The aim is to find the pressure at which InPd2Ge (C222) has a lattice parameter c of 5.1631 Å to within 0.0070 Å. Each run is a PBEsol calculation in VASP. The accessible settings are limited to 0, 2.5, 5, 7.5 and 10 GPa.

The search begins at 0 GPa, with a result of 5.3030 Å. The search moves to 2.5 GPa, because the value is too high and pressure usually shortens the lattice parameters. The result there is 5.2611 Å. A linear estimate from the last two points gives about 8.3 GPa. The closest setting available, 7.5 GPa, gives 5.1920 Å. A straight line through the two latest results crosses the target at roughly 9.6 GPa. With 10 GPa as the nearest available setting, the run gives 5.1622 Å. The tolerance is met, and the search concludes.